# The mean nearest-neighbour distance as a selection criterion for crystals of space group Cm

Target: a mean nearest-neighbour distance of 2.5930 Å, within 0.0300 Å, among 12 crystals of space group Cm. Method: PBE in SIESTA 5.4.2, one candidate per run. Known values of the mean atomic mass for the candidates are as follows.

| candidate | mean atomic mass (u) |
|---|---|
| ZrHf5Ga2N2 | 115.1 |
| AlGa3As2N2 | 51.8 |
| Si11Ge3C2 | 34.4 |
| Cd6SnTe6Se | 117.0 |
| HfTa2PbSe8 | 114.9 |
| MgZnO2 | 30.4 |
| Cd2SeS | 84.0 |
| Cd8Te6SeS | 111.0 |
| YAl2Ga2InN6 | 40.1 |
| Hg4Se3S | 133.9 |
| Mg5CdO6 | 27.5 |
| Al3Ga3P5N | 38.2 |

The choice of candidates is guided by a trend seen in earlier results for crystals of space group Cm: where the mean atomic mass is higher, the mean nearest-neighbour distance is mostly larger as well.

MgZnO2 is calculated first, and its mean nearest-neighbour distance is 1.9974 Å. Since the value is too low, the next crystal should have a higher mean atomic mass. The choice is Cd8Te6SeS, at 111.0 u, and it yields 2.7242 Å. Assuming a linear relation through the last two results, the target corresponds to a mean atomic mass of about 96.5 u. The remaining candidate closest to this is Cd2SeS, with a mean atomic mass of 84.0 u, and it yields 2.5853 Å. This crystal is the one that was looked for, so the search ends here.